### Picking one of the crystals that contain cobalt by its volume per atom

The task was to find a crystal with a volume per atom of 10.3 Å³, within 0.2 Å³, among 8 crystals that contain cobalt. Calculations used PBE+U in VASP, one crystal after another.

Each candidate came with a known mean atomic mass, shown below.

```
candidate  structure  mean atomic mass (u)
MnCoO3           R-3                  32.4
Eu3Co4Si4       Immm                  73.1
Nd8Co4O17         C2                  57.3
Gd3Co6Ge2      Im-3m                  88.2
Fe2Co3O5        C2/m                  36.8
CdCo5O8        F-43m                  38.2
Na3CoNiO4       Cmcm                  27.8
GdCo4B        P6/mmm                  67.3
```

The choice followed earlier results for crystals that contain cobalt. In these, the volume per atom was mostly larger where the mean atomic mass was higher. First came Eu3Co4Si4. Its volume per atom was 17.9 Å³. The result was above the target. We chose MnCoO3, whose mean atomic mass was lower at 32.4 u. It gave 10.0 Å³. Fitting a straight line to the last two results gave a mean atomic mass of about 33.9 u. The next run was on Fe2Co3O5, with 36.8 u. The value was 10.2 Å³. This crystal met the target of 10.3 Å³. The search ended.